Search over biaxial strain in the (0001) plane for a set strain normal to the plane in Al5InSb6 (P31m)

The question is at what biaxial strain in the (0001) plane the strain normal to the plane of Al5InSb6 (P31m) reaches 1.1 %, to within 0.1 %. It is answered by calculations with LDA in VASP. The set-up allows -2, -1, +1 and +2 % only, so any answer has to come from one of these.

First run at +1 %: -0.5 %. -2 % was chosen next because a crystal that is stretched in a plane usually gets thinner across it and the last value was too low. It comes out at 1.1 %. That is near enough to 1.1 %. Search finished after two runs.